Which of these 13 crystals of three elements has a volume per atom of 11.4 Å³, within 0.6 Å³? We'll check them one by one, using r2SCAN+SOC in the unnamed plane-wave code. For each candidate we already know the mean atomic mass. Here it is:

| candidate | structure | mean atomic mass (u) |
|---|---|---|
| Zr3C2N | P-3m1 | 51.95 |
| LaOs4Sb12 | Im-3 | 138.88 |
| Cs2PtF6 | Fm-3m | 63.88 |
| Hf3C2N | P-3m1 | 95.58 |
| W2MoN3 | I4/mmm | 84.28 |
| Zr2TeSe | Amm2 | 97.25 |
| Cd4CuPt | P4/mmm | 118.04 |
| NbAl2W5 | P-4m2 | 133.26 |
| HfTaSi | Fmmm | 129.17 |
| HfTa3C4 | Pmmm | 96.17 |
| La3InO | Pm-3m | 109.51 |
| Li7SbO6 | R3 | 19.02 |
| RhIrW6 | Pm-3 | 174.77 |

We look at earlier results for crystals of three elements. Those with a higher mean atomic mass mostly show a larger volume per atom. So we choose with that in mind. The first run is RhIrW6, and it gives 15.5 Å³. That's above the target. We go for a lower mean atomic mass: NbAl2W5, with 133.26 u. Result: 15.6 Å³. The rule of thumb didn't hold for NbAl2W5. Its result is further from the target. The mean atomic mass alone doesn't decide it. We carry on. Since the value is too high, the search moves to HfTa3C4, whose mean atomic mass is lower at 96.17 u. Its result is 11.4 Å³. So this is the crystal we were looking for.